### Screening crystals that contain nitrogen for a given density

We search 11 crystals that contain nitrogen for a density of 14.093 g/cm³, within 0.300 g/cm³. Each candidate is calculated in turn with PBE in VASP. Each candidate is listed below with its known mean atomic mass.

```
candidate          mean atomic mass (u)
AgS3N (R3c)                          44
ZrV2N3 (P-3m1)                       39
Ti8VAlC3N3 (P3m1)                    34
TaAgN2 (R-3m)                        79
KH2N (P2_1/m)                        14
HfTaNbN3 (Imm2)                      82
Sc2TaBiN4 (P-6m2)                    67
Zr4Mo2NO (P-3m1)                     73
Cd2SiSnN4 (Pc)                       53
In3SbAsN (Cm)                        93
HfTa2CN2 (P3m1)                      97
```

In earlier results for crystals that contain nitrogen, the mean atomic mass and the density mostly rise together. A higher mean atomic mass thus points to a higher density. This guides the choice. For AgS3N, the first candidate, the density is 3.816 g/cm³. Too low. The next candidate should have a higher mean atomic mass. HfTa2CN2, at 97 u, gives 14.251 g/cm³. This is the crystal that was looked for. The search took two runs.